For LiScS2 (R-3m), we search for the pressure that brings the effective hole mass to 0.690 mₑ within 0.010 mₑ. Each run is an optB88-vdW calculation in SIESTA. The choice is limited to 0, 2, 4 and 8 GPa. Runs at other settings are not possible.

We start at 0 GPa and obtain 0.517 mₑ. Since the first run, at the very edge of the range, fell short of the target, the search could only move one way. The run at 4 GPa followed and returned 0.688 mₑ. The result lies within the tolerance, which completes the search after two runs.